**Identifying a crystal with the required mean nearest-neighbour distance from among crystals that contain gallium**

Which of 11 crystals that contain gallium has a mean nearest-neighbour distance of 2.663 Å, within 0.030 Å? Candidates are calculated one by one, using rev-vdW-DF2 in VASP 6.6.1.

Known values of mean atomic mass for the candidates are as follows.

| candidate | structure | mean atomic mass (u) |
|---|---|---|
| Ga4Tl4Se7S | Pm | 105.1 |
| GaIn7TeSe7 | P3m1 | 97.1 |
| Ga2FeS4 | P-3m1 | 46.2 |
| GaBSbP | R3m | 58.3 |
| Ga5In3Se6S2 | P3m1 | 76.9 |
| Sc2GaC | P6_3/mmc | 42.9 |
| Ga4B2P3N3 | P3m1 | 36.3 |
| GaBN2 | Pmm2 | 27.1 |
| GaTe | rock salt | 98.7 |
| GaB7P8 | Pmm2 | 24.6 |
| GaInSe2 | I4/mcm | 85.6 |

The selection draws on earlier results for crystals that contain gallium, in which a higher mean atomic mass has mostly been accompanied by a larger mean nearest-neighbour distance. Starting with GaTe, the mean nearest-neighbour distance comes out at 2.942 Å. The value exceeds the target. We therefore moved to Ga5In3Se6S2, whose mean atomic mass is lower at 76.9 u, and obtained 2.518 Å. From the last two results, a linear estimate puts the target at a mean atomic mass of roughly 84.4 u. Among those left, GaInSe2 is nearest with 85.6 u. It yielded 2.643 Å. This is the crystal sought, and the search ends after three runs.